Searching crystals of three elements for a target maximum atomic spin moment

Target: a maximum atomic spin moment of 3.0 μB, within 0.2 μB, among 13 crystals of three elements. Candidates are computed one by one using PBE+U in VASP 6.6.1. The table lists the volume per atom of each candidate, taken from earlier calculations.

| candidate | volume per atom (Å³) |
|---|---|
| Li2Gd2Si3 (Cmcm) | 18.85 |
| GdIr4Sn6 (I-42m) | 22.04 |
| Ga2Ni2O5 (P6_3/mmc) | 11.11 |
| EuCd4Ni (Cmcm) | 23.39 |
| KMn2F6 (Imma) | 16.83 |
| MgNi2O4 (I4_1/amd) | 10.26 |
| Li3Cr2O5 (Cm) | 8.82 |
| Na2CrF5 (C2/c) | 13.87 |
| BaVF5 (Pmma) | 15.97 |
| Eu2MoB2 (Pnma) | 22.42 |
| Cs2Ni4O7 (P-31m) | 13.64 |
| Eu2ReB2 (Pnma) | 21.66 |
| BaFe4O6 (C2/m) | 12.40 |

The choice is guided by earlier results for crystals of three elements: where the volume per atom is larger, the maximum atomic spin moment is mostly larger. The search begins with Eu2MoB2, at 6.7 μB. Since the value is too high, we pick Na2CrF5 with its smaller volume per atom (13.87 Å³) and obtain 2.9 μB. The target, 3.0 μB, is met within tolerance, so the search ends with this crystal after two runs.